To find the biaxial strain in the (0001) plane that gives AlIn2Sb2As (P3m1) a strain normal to the plane of 0.475 % (within 0.100 %), we ran a series of PBEsol calculations in the unnamed plane-wave code. Keep in mind that the calculations are available at -1.6, -0.8, +0.8 and +1.6 % and at no other settings.

A first calculation at +1.6 % returns -0.967 %.

At this point the result is too low. It is known that a crystal that is stretched in a plane usually gets thinner across it. Following that, the next run uses +0.8 %, and the value there is -0.487 %.

Fitting a straight line to the last two runs gives about -0.80 %. The nearest available setting, -0.8 %, yields 0.491 %.

This is acceptably close to the target of 0.475 %, so the search is complete.